For Al (fcc), the goal is a volume per atom of 15.3 Å³ within 0.1 Å³, and PBEsol calculations in Quantum ESPRESSO are used to find the pressure that achieves it. Only the settings 0, 2.5, 5 and 10 GPa were available for the calculations, and any answer must be drawn from them.

We begin at 2.5 GPa, which yields 15.7 Å³.

The value so far was too high. Because pressure lowers the volume per atom, the next run used 5 GPa, which gave 15.3 Å³. This meets the target of 15.3 Å³ within the tolerance, and the search stops.